## Matching a wanted formation energy within a set of crystals that contain molybdenum

We search among 11 crystals that contain molybdenum for one with a formation energy of −0.704 eV/atom. A difference of 0.090 eV/atom is allowed. Each candidate is calculated in turn with PBEsol in VASP 6.6.1.

For each candidate, earlier calculations provide the mean nearest-neighbour distance. The following table collects them.

```
candidate,structure,mean nearest-neighbour distance (Å)
Zr2Ti2MoC5,R3m,2.2047
W7Mo,Pm-3,2.5898
AlCo2Mo,Heusler,2.5183
TiMo5,P2/m,2.6834
Co6WMo,P-6m2,2.4615
BeMoO4,I-4,1.6398
WMoO6,P42_12,1.8195
TaNbMoC2,R3m,2.1465
Ti3MoN2,Pc,2.0381
CoMo,CsCl type,2.5642
ScGa2Mo,Pmm2,2.7616
```

For crystals that contain molybdenum, earlier results link mean nearest-neighbour distance and formation energy. Where the mean nearest-neighbour distance is larger, the formation energy is mostly higher too. This helps us pick candidates. We begin with TiMo5 and obtain −0.097 eV/atom. This is too high. So we pick a crystal with a smaller mean nearest-neighbour distance: Co6WMo, with 2.4615 Å. It gives −0.123 eV/atom. The result is too high. A crystal with a smaller mean nearest-neighbour distance should help. We choose Zr2Ti2MoC5, at 2.2047 Å, and get −0.717 eV/atom. With this crystal the search is complete.